We search 12 films with (110) faces for one with an ionisation energy of 3.22 eV, within 0.20 eV, and calculate each candidate in turn with LAK in VASP 6.6.1. We take the structures from an earlier relaxation with r2SCAN. Earlier calculations give the band gap for every candidate, as the following table shows.

```
candidate     crystal structure    film  band gap (eV)
HfSnS4(110)                Imma  10.3 Å          1.610
NbN(110)                 I4_1md   6.1 Å          0.349
SrSe(110)             rock salt   8.8 Å          2.388
TiCoSb(110)        half-Heusler  12.5 Å          0.389
TiCoBi(110)        half-Heusler   8.4 Å          0.408
ZnS(110)            zinc blende  11.6 Å          3.251
LiCl(110)             rock salt  14.3 Å          5.829
Ca2AuBi(110)            Heusler   5.3 Å          0.236
Si2GeC(110)               I-42d   3.5 Å          0.937
HfSnO4(110)              I4_1md   4.8 Å          2.959
GaAs(110)           zinc blende  12.1 Å          1.397
RbNaF2(110)              P4/mmm  13.2 Å          5.223
```

Among films with (110) faces, a larger band gap mostly goes with a higher ionisation energy, according to earlier results. This guides which candidate we try.

We start with TiCoBi(110), which gives 4.26 eV.

The result is too high. Next comes Ca2AuBi(110), whose band gap is smaller at 0.236 eV, and it yields 3.33 eV.

That makes this crystal the one we want, and we stop here.